Using SevenNet-0+D3(BJ) in SevenNet, we search for the share of Sn replaced by Si that gives K2SnO3 (Pnma) a volume per atom of 17.2 Å³, within 0.2 Å³. Calculations were possible only at 0, 25, 50, 75 and 100 %.

Starting with 0 %, we get 17.7 Å³. Our first run used the outermost setting there is, and the value it gave is too high. That leaves just one side to explore, so we move on to 50 %, which yields 15.9 Å³.

From the last two runs, a linear estimate gives about 14 %. We take the nearest available setting, 25 %, and obtain 16.8 Å³. Neither 0 % nor 25 % brings the result within the tolerance, although the target of 17.2 Å³ lies between the two, and no setting sits between them. The best we can do is 25 %, which gives 16.8 Å³. Drawing a straight line between the two results, the target would be reached at about 14 %.